We want to find, among 9 crystals that contain selenium, one whose isotopically pure lattice thermal conductivity at 300 K is 5.2 W/(m K) to within 0.6 W/(m K). Each candidate is calculated in turn with PBEsol in GPAW 26.7.0.

The table below collects the Debye temperature for every candidate, taken from earlier calculations.

| candidate | elastic Debye temperature (K) |
|---|---|
| Zn2TeSe (P-4m2) | 246.1 |
| GeSe (R3m) | 293.2 |
| Zn2SeS (P-4m2) | 309.2 |
| MgSe (wurtzite) | 237.1 |
| GaCuSe2 (I-42d) | 277.1 |
| RbBiSe2 (R-3m) | 191.4 |
| CsLaSe2 (R-3m) | 195.1 |
| Na2Se (antifluorite) | 268.0 |
| HgAl2Se4 (I-4) | 218.7 |

Among crystals that contain selenium, a higher Debye temperature has mostly gone together with a higher isotopically pure lattice thermal conductivity at 300 K in earlier results. We use this to choose the next candidate.

1. A first calculation for CsLaSe2 gives an isotopically pure lattice thermal conductivity at 300 K of 1.9 W/(m K).
2. Below target. A candidate with a higher Debye temperature is taken: HgAl2Se4, Debye temperature = 218.7 K, giving 2.4 W/(m K).
3. Below target. The next choice is MgSe, with a higher Debye temperature of 237.1 K. Its result is 17.6 W/(m K).

The search ends here without a match. Going by the results so far and the rule that guided the search, the crystal we are after should have a Debye temperature between 218.7 K and 237.1 K, but none of the candidates we have not yet tried falls in that range. The closest result came from HgAl2Se4, at 2.4 W/(m K).